We look for the share of Ge replaced by Si that brings the band gap of GeSnO4 (Cmmm) to 2.218 eV, allowing a deviation of 0.050 eV. The runs are r2SCAN+rVV10 calculations carried out in the unnamed plane-wave code. Calculations are available only at 0, 25, 50, 75 and 100 %, so the answer has to be chosen from among these settings.

At 50 %, the first run gives a value of 2.366 eV. Since the result is too high and a single point gives no direction, a second run at 75 % is needed. It yields 2.702 eV. The last step went the wrong way, so the next run is at 25 %, on the other side. It gives 2.122 eV. The search therefore stops without success. The results for 25 % and 50 %, two neighbouring settings, enclose 2.218 eV, but neither is within the tolerance. We report 25 % as the closest, with 2.122 eV, and note that a straight line between the two results reaches the target at about 35 %.